### Which of the crystals of space group Cm has the effective hole mass I am after

Question for this entry: which of the 13 crystals of space group Cm reaches an effective hole mass of 0.66 mₑ (within 0.02 mₑ)? Each candidate gets its own PBEsol calculation in SIESTA. All geometries come from an earlier relaxation with r2SCAN. Here is the minimum direct gap of each candidate, as known from earlier work:

```
candidate,minimum direct gap (eV)
Si10GeSn,0.8
AlGa3B2N6,2.9
Y3AlInN5,1.6
AlGaIn4N6,0.7
Al3InN4,2.6
Al3BN4,3.5
GaAl3N4,3.6
Y2ScAlN4,1.1
AlGa2As2P,1.4
Ta2O5,3.0
AlGa3InN5,1.3
YSc4GaN6,0.4
AlGa7N8,2.2
```

I go by a trend among crystals of space group Cm: a larger minimum direct gap usually comes with a larger effective hole mass.

I started with AlGa7N8 and got 0.53 mₑ.

That is too low, so next is a crystal with a larger minimum direct gap: Al3InN4, at 2.6 eV. It gives 0.61 mₑ.

A straight line through the last two results puts the target at a minimum direct gap of about 2.9 eV. Among those left, AlGa3B2N6 comes nearest (2.9 eV), and it gives 0.66 mₑ.

Close enough to 0.66 mₑ. This is the one.